Which of 10 crystals that contain tin has a Debye temperature of 514.62 K, within 10.00 K? We calculate the Debye temperature one candidate at a time with MACE-MPA-0 in MACE.

Earlier calculations give the volume per atom for every candidate, as the following table shows.

<table>
<tr><th>candidate</th><th>volume per atom (Å³)</th></tr>
<tr><td>SnO2 (rutile)</td><td>12.534</td></tr>
<tr><td>Hf2TiSnO8 (P2)</td><td>13.584</td></tr>
<tr><td>TiSiSn2O8 (Cmm2)</td><td>10.812</td></tr>
<tr><td>GeSnSe4 (Imma)</td><td>25.863</td></tr>
<tr><td>Sn3P4 (P-43m)</td><td>25.765</td></tr>
<tr><td>AuPtSn6Bi2 (C2)</td><td>26.577</td></tr>
<tr><td>BaSrTiSnO6 (Pmmm)</td><td>13.416</td></tr>
<tr><td>Ge5Sn4Pb (R3m)</td><td>29.858</td></tr>
<tr><td>MgSnSeC (R3m)</td><td>22.019</td></tr>
<tr><td>ZnCdSn2O6 (Cm)</td><td>13.580</td></tr>
</table>

Earlier results for crystals that contain tin show that those with a larger volume per atom mostly have a lower Debye temperature. We use this to guide the choice. We start with GeSnSe4, which gives 193.50 K. Since the value is too low, we try SnO2, which has a smaller volume per atom (12.534 Å³). It gives 509.61 K. So this crystal is the one we look for, found after two runs.